This section determines the thickness of a film with (10-10) faces for which the band gap of CdTe (wurtzite) is 2.45 eV within 0.03 eV. All runs use PBE0@PBE in GPAW. The calculations used crystal structures relaxed with r2SCAN. Runs are available at 4, 7.9, 11.9 and 15.9 Å and at no intermediate or further settings.

The first run, at 11.9 Å, gives 2.59 eV.

The first value exceeds the target. To find which way to go, 15.9 Å is tried next, which gives 2.46 eV. Since this is close enough to 2.45 eV, the search is complete.